Using LAMMPS with EAM, I looked for the pressure at which the mean nearest-neighbour distance of Cu (fcc) came to 2.509 Å, allowing a deviation of 0.003 Å. Only the settings 0, 3, 6, 9 and 12 GPa were available for runs, so I could not check anything in between.

At 0 GPa, the first result was 2.556 Å.

Since pressure usually brings the atoms closer together and the current value was too high, the next run went to 3 GPa. That run gave 2.539 Å.

A straight line through the last two runs reached the target at about 8.3 GPa. The nearest available setting was 9 GPa, which gave 2.508 Å.

That matched the target of 2.509 Å within the tolerance, so I stopped.